We look for a density of 11.0 g/cm³, within 0.3 g/cm³, among 11 crystals of four elements. Each candidate is calculated in turn with PET-OMat-S in UPET.

The mean atomic mass of each candidate is already known and is listed below.

```
candidate    structure  mean atomic mass (u)
NiPdPtSi6         Imm2                    59
MnFe2Ni7Pt2       Pmmm                    81
Rb2TiCu2S4    P4_2/mcm                    53
NiPdIr2Ge4          Pm                   105
Mn2CoAgSb2         R3m                    87
HfNb2MoN4         P2/m                    65
Cr4AlGaC2        P-6m2                    41
InCuW2O8          C2/c                    56
ZnBeTeS            R3m                    59
CrW2MoC4            Cm                    70
KAs4IO6         P6/mmm                    47
```

Among crystals of four elements, a higher mean atomic mass has mostly gone with a higher density in earlier results. The search uses this to pick candidates.

The first candidate is Mn2CoAgSb2, with a density of 7.5 g/cm³. Below the target. Next is NiPdIr2Ge4, with a mean atomic mass of 105 u, which is higher. The calculation gives 11.2 g/cm³. That matches the target 11.0 g/cm³ within the tolerance, and the search ends after two runs.